For BaS (rock salt), the strain along [110] under uniaxial stress is varied until the calculated volume per atom equals 32.52 Å³ within 0.02 Å³. All runs use AM05 in SIESTA 5.4.2. Only the following settings can be evaluated: -1, 0, +1 and +2 %.

The search begins at 0 %, which gives 32.39 Å³.

With the result too low, the next setting is chosen on the side indicated by physics: stretching a crystal usually gives it more volume. The run at +1 % returns 32.52 Å³. The result is close enough to the target, and the search stops after two runs.